## The ionisation energy of films with (11-20) faces and the search for a match

Which of 13 films with (11-20) faces has an ionisation energy of 5.8 eV, within 0.1 eV? We calculate the ionisation energy for one candidate at a time, with PBEsol in GPAW 26.7.0. A separate method, PBE, was used earlier to relax the crystal structures.

For each candidate, the band gap comes from earlier calculations. They are listed here.

| candidate | crystal structure | film | band gap (eV) |
|---|---|---|---|
| Al2GaAsP2(11-20) | P3m1 | 7.9 Å | 1.196 |
| GaAlP2(11-20) | P3m1 | 3.9 Å | 2.076 |
| CuAgBr2(11-20) | P3m1 | 8.3 Å | 1.245 |
| AlGaAsN(11-20) | P3m1 | 7.1 Å | 0.851 |
| Bi(11-20) | R-3m | 6.9 Å | 0.206 |
| Ga2AsP(11-20) | P3m1 | 7.9 Å | 1.567 |
| Si3Sn(11-20) | R3m | 6.1 Å, H-capped | 1.453 |
| MgZn2SeS2(11-20) | P3m1 | 7.9 Å | 2.374 |
| SrCaCu2Sb2(11-20) | P-3m1 | 9.0 Å | 0.390 |
| GaAl3N4(11-20) | P3m1 | 6.3 Å | 2.448 |
| HfSiC2(11-20) | P6_3mc | 8.3 Å | 1.050 |
| SrPbTe2(11-20) | R-3m | 4.7 Å | 2.192 |
| ZnS(11-20) | wurtzite | 7.7 Å | 2.564 |

Earlier results for films with (11-20) faces show a pattern. Those with a larger band gap mostly have a higher ionisation energy. This guides the choice of the next candidate.

The search begins with CuAgBr2(11-20). The calculation gives 5.3 eV. The result is below the target. We turn to a crystal with a larger band gap: Ga2AsP(11-20), at 1.567 eV. Its result is 5.3 eV. To bring the value up, we need a larger band gap. SrPbTe2(11-20) has 2.192 eV and gives 4.9 eV. This goes the wrong way. SrPbTe2(11-20) did not follow the trend, which shows that the band gap alone does not decide. We continue. To bring the value up, we need a larger band gap. GaAl3N4(11-20) has 2.448 eV and gives 5.9 eV. The result is within the tolerance of the target value. This crystal is the answer.